The task was to find the share of Rh replaced by Ru at which the lattice parameter a of ScRh (CsCl type) reached 3.183 Å, within 0.001 Å. This was answered with calculations using PET-OMAD-S in UPET 0.3.1. Calculations were possible only at 0, 33.3, 66.7 and 100 %, so the search was restricted to these settings.

The first run, at 100 %, gave 3.164 Å.
The opening run sat at one end of the range of settings, and its result was too low. That left settings on one side only, and the run at 33.3 % that followed gave 3.175 Å.
The change was in the right direction but too small, so we went on to 0 % and obtained 3.183 Å.
This was close enough to the target, and we stopped the search at that point.